## Exercise: screening crystals that contain barium for a chosen exciton binding energy

Which of 9 crystals that contain barium has an exciton binding energy of 0.428 eV, within 0.070 eV? I calculate the exciton binding energy with G0W0+BSE in VASP, one candidate at a time. For the structures themselves I relied on a prior relaxation with r2SCAN. Before starting, I list the refractive index at 589 nm with excitons of the candidates, which earlier calculations have already provided.

```
candidate   structure  refractive index at 589 nm, with excitons
BaWO4          I4_1/a                                      1.828
Ba2HfTiO6        P4mm                                      2.179
Ba2HfTiO6       Fm-3m                                      2.283
Ba2ZrTiO6       Fm-3m                                      2.328
BaCaScTaO6      F-43m                                      2.150
BaCaZr2O6      P4/mmm                                      2.086
BaCN2            R-3m                                      1.831
BaTiF6           R-3m                                      1.610
Ba2ZrTiO6        P4mm                                      2.210
```

Earlier results for crystals that contain barium show that those with a higher refractive index at 589 nm with excitons mostly have a smaller exciton binding energy. I use this to choose the next candidate.

I begin the search with BaCN2 and obtain 1.454 eV.

I need a lower value, so I go to a crystal with a higher refractive index at 589 nm with excitons. For BaCaScTaO6, with 2.150, I get 0.470 eV.

This is the crystal I was after, which ends the search.